This section describes a search: at which pressure does the density of NiPdSiGe (Pm) come to 8.191 g/cm³, within 0.020 g/cm³? The calculations were done with MACE-MPA-0, using MACE 0.3.16. We can run the calculation at 0, 3, 6 and 9 GPa, and at no other setting.

The search begins at 0 GPa, with a result of 7.763 g/cm³. The result so far is too low, and pressure raises the density. On that basis the search continues with 3 GPa, which returns 7.926 g/cm³. A straight line through the last two runs reaches the target at about 7.9 GPa. The nearest available setting is 9 GPa, which gives 8.201 g/cm³. This meets the target of 8.191 g/cm³ within the tolerance, so no further runs are needed.